Finding the biaxial strain in the (0001) plane that gives WMoSe2S2 (P-6m2) a desired minimum direct gap

We want to find the biaxial strain in the (0001) plane at which WMoSe2S2 (P-6m2) has a minimum direct gap of 1.14 eV, to within 0.02 eV, using PBEsol+D3(BJ)-ATM calculations in the unnamed code. Calculations are available only at the following settings: -1, -0.5, 0, +0.5 and +1 %.

At 0 %, the first run gives 1.29 eV. Since the result is too high and one point says nothing about the trend, we add a run at +0.5 %. It gives 1.22 eV. From a linear estimate based on the last two runs, the target should be reached near +1.07 %. The closest setting we can use is +1 %, and it yields 1.15 eV. Since this agrees with 1.14 eV within the tolerance, the search is complete after three runs.

It is useful to see these runs side by side, so the table below repeats each of them in the order in which it was made.

```
strain (%),minimum direct gap (eV)
0,1.29
0.5,1.22
1,1.15
```